The mean nearest-neighbour distance of GaInAsP (Cm) is to be brought to 2.4513 Å, within 0.0004 Å, by choice of the strain along [001] under uniaxial stress. Runs at several settings are calculated with r2SCAN in VASP. Runs can be performed at the following settings only: 0, +1, +2 and +3 %.

The search is started at +3 %, where 2.4532 Å results.

It is known that stretching a crystal usually moves its atoms apart. With the current value too high, the search was therefore moved to +2 %, which gave 2.4511 Å.

With this, the target of 2.4513 Å is met within the tolerance, and the search is ended.